Problem: 15 crystals that contain oxygen are candidates for a mean nearest-neighbour distance of 1.86 Å, within 0.03 Å. We calculate them one by one with rVV10 in Quantum ESPRESSO.

For each candidate, the mean atomic mass is given:

```
candidate  structure  mean atomic mass (u)
Na2O           Pn-3m                  20.7
LiTaO3          Cmcm                  47.2
HfSi2O6         C222                  36.7
Pb2SO         Pmc2_1                 115.6
InCuO2      P6_3/mmc                  52.6
SnO           P4/nmm                  67.4
SnSiO4          Cmmm                  35.1
ZnWO4           C2/c                  52.2
SnO           Pmn2_1                  67.4
H5C4SNO4         P-1                  10.9
BaCaTi2O6     P4/mmm                  36.9
CaCdC2O6         R-3                  27.3
ZnWO4           P2/c                  52.2
MgCdO2        P4/mmm                  42.2
ZrO2        fluorite                  41.1
```

For crystals that contain oxygen, earlier results show that those with a higher mean atomic mass mostly have a larger mean nearest-neighbour distance, so the choice follows mean atomic mass. The first candidate is MgCdO2, with a mean nearest-neighbour distance of 2.30 Å. To bring the value down, we choose a lower mean atomic mass. H5C4SNO4 has 10.9 u and gives 1.22 Å. The last two results, on a straight line, meet the target at a mean atomic mass of about 29.4 u. Nearest among those left: CaCdC2O6, 27.3 u, giving 1.51 Å. The result is below the target, so we move to a higher mean atomic mass and take BaCaTi2O6, at 36.9 u. Result: 2.12 Å. A straight line through the last two results puts the target at a mean atomic mass of about 32.8 u. Of the crystals left, SnSiO4 comes nearest (35.1 u), and it gives 1.86 Å. Its value matches 1.86 Å within the tolerance, so this is the crystal looked for.